We look for the biaxial strain in the (0001) plane at which the volume per atom of Hg2SeS (P3m1) reaches 29.6 Å³ within 0.1 Å³, and answer this with SevenNet-0 calculations in SevenNet. Calculations are possible at 0, +1, +2 and +3 % and at no intermediate or further settings.

At 0 %, the first run yields 28.9 Å³. So far the result is too low, and stretching a crystal usually gives it more volume. The search therefore continues with +1 % and obtains 29.2 Å³. Drawing a straight line through the last two results, we expect the target at about +2.3 %. The nearest setting, +2 %, yields 29.5 Å³. This lies within the tolerance of the target, so the search ends.